Using FLEUR with LDA, we determine the biaxial strain in the (001) plane at which the minimum direct gap of AlAs (zinc blende) comes to 1.81 eV, allowing a tolerance of 0.01 eV. The calculations start from structures that had been relaxed with r2SCAN. Runs are limited to -1.5, -0.75, 0, +0.75 and +1.5 %, and no intermediate settings are available.

The first run, at 0 %, gives 1.78 eV. As the result is too low and the direction of change is not yet known, a second calculation follows at +1.5 %. It yields 1.57 eV. Reversing direction after a step that went the wrong way, we run at −0.75 % and find 1.82 eV. The target value is thus reached within the tolerance, and the search ends at this point. From an interpolation between the runs, exactly 1.81 eV would lie near −0.562 %.